The question is which thickness of a hydrogen-capped film with (110) faces gives SiGe (zinc blende) an ionisation energy of 4.909 eV, to within 0.030 eV. I answered it with HSE06@PBE calculations in GPAW. The crystal structures used here were relaxed with PBEsol first. Runs are only available at 3.9, 5.9, 7.8 and 9.8 Å.

The first run, at 5.9 Å, gives 5.046 eV.

Too high, but one run can't show which way to move. A second run at 9.8 Å: 4.832 eV.

The target is bracketed by 5.9 Å and 9.8 Å. At 7.8 Å, between them, the result is 4.905 eV.

That meets the target of 4.909 eV within the tolerance, so no further runs are needed.